# Selecting from point defects in crystals that contain oxygen by change in volume per atom

The target is a change in volume per atom of 1.27 %, with a tolerance of 0.20 %, among 9 point defects in crystals that contain oxygen. Each candidate is calculated in turn with PBEsol in GPAW 26.7.0.

Earlier calculations give the distance to the site's neighbours for every candidate, as listed here.

```
candidate	crystal structure	defect	mean distance to neighbours (Å)
NaFeO2	C2/m	Pb-doped, cell of 32 atoms	2.4259
InCuO2	P6_3/mmc	25% Sn, −3.6% biaxial strain in the (0001) plane	2.1988
KLaTi2O6	P4/mmm	N-doped, cell of 40 atoms	1.9238
AlAgSb4O12	P2/m	25% Sn	2.0627
NaNO3	R-3c	16.7% Cl	2.5464
HfCdB2O6	R-3	Bi-doped, cell of 40 atoms	2.4025
ZnCu2O4	I4_1/amd	In-doped, cell of 28 atoms	2.0647
SnO2	P4_2/mnm	Ge-doped, cell of 24 atoms	1.9429
LuBO3	R-3c	25% Zn	1.8229
```

The choice of candidates follows a pattern seen in earlier results for point defects in crystals that contain oxygen: a larger distance to the site's neighbours mostly comes with a larger change in volume per atom. The first candidate is Bi-doped HfCdB2O6, and its change in volume per atom comes out as 3.98 %. Too high. The search turns to InCuO2 with 25% Sn, whose distance to the site's neighbours of 2.1988 Å is smaller, and finds 1.13 %. This is the crystal that was looked for, so the search ends here.